Search among 9 crystals that contain selenium for a band gap of 3.3 eV within 0.1 eV, calculating one candidate at a time with PBE+D3 in GPAW. Structures were relaxed beforehand with PBEsol. Mean atomic mass is known for all candidates and listed here:

```
candidate,mean atomic mass (u)
Zn3Hg3SeS5 (P3m1),86.4
Zn4Se3O (P-43m),64.3
Mg2ZnHgSe4 (P4mm),78.8
Zn2TeSe (R3m),84.3
Be2TeSe (P-4m2),56.1
Zn4Be2TeSe3S2 (Cm),59.0
AlCuSe2 (I-42d),62.1
SnSe2 (I4/m),92.2
Zn2Cd2SeS3 (P3m1),66.3
```

In earlier results for crystals that contain selenium, the band gap is mostly smaller when the mean atomic mass is higher. This is used to pick candidates.

Run 1 is Zn3Hg3SeS5, with band gap at 0.4 eV. The value lies below the target, and a candidate with a lower mean atomic mass is taken: Be2TeSe (56.1 u), which gives 3.3 eV. That meets the target. The search ends with this crystal after two runs.